Question: at which pressure does the lattice parameter a of TiSi (Pnma) reach 6.3342 Å, within 0.0060 Å? We answer this with PBEsol calculations in VASP. Only the settings 0, 2.5, 5 and 7.5 GPa are available for runs.

At 0 GPa, the first calculation gives 6.4520 Å. So far the result is too high. From physics, pressure usually shortens the lattice parameters. The next setting is chosen on the side this points to. 5 GPa gives 6.3720 Å. A straight line through the last two points hits the target near 7.4 GPa. Running at 7.5 GPa, the closest setting, gives 6.3356 Å. Result: 7.5 GPa gives 6.3356 Å, which meets the target.